The aim is to find, among 8 point defects in crystals that contain tin, one with a maximum gap near the Fermi level of 0.8 eV, within 0.1 eV. Candidates are calculated one by one with r2SCAN in the unnamed code. The table lists the distance to the site's neighbours of each candidate, taken from earlier calculations.

| candidate | crystal structure | defect | mean distance to neighbours (Å) |
|---|---|---|---|
| GeSnO4 | P2/c | H-doped, cell of 24 atoms | 2.0922 |
| SnO2 | rutile | 6.25% Se | 2.4551 |
| GeSn2Se5S | – | Bi-doped, sheet, cell of 27 atoms | 2.7985 |
| Ge2SnO6 | C2/c | Sb-doped, cell of 36 atoms | 2.1129 |
| SnS2 | Fd-3m | Pd-doped, cell of 24 atoms | 2.4119 |
| BaSnP2O8 | C2/m | 25% Si | 1.6176 |
| Zn3Al2SnO8 | Cm | Si-doped, cell of 28 atoms | 1.7547 |
| HfSn3SeS7 | R3m | Sb-doped, cell of 48 atoms | 2.6304 |

In earlier results for point defects in crystals that contain tin, distance to the site's neighbours and maximum gap near the Fermi level mostly move in opposite directions. A candidate with a larger distance to the site's neighbours is therefore expected to have a smaller maximum gap near the Fermi level.

For H-doped GeSnO4, the first candidate, the maximum gap near the Fermi level comes out as 2.6 eV.

The last result is too high. A larger distance to the site's neighbours points to Sb-doped HfSn3SeS7 (2.6304 Å), which gives 0.5 eV.

By a straight line through the two latest results, the target lies near a distance to the site's neighbours of 2.5535 Å. SnO2 with 6.25% Se, at 2.4551 Å, is nearest and gives 0.8 eV.

That matches 0.8 eV within the tolerance. The search stops after three runs.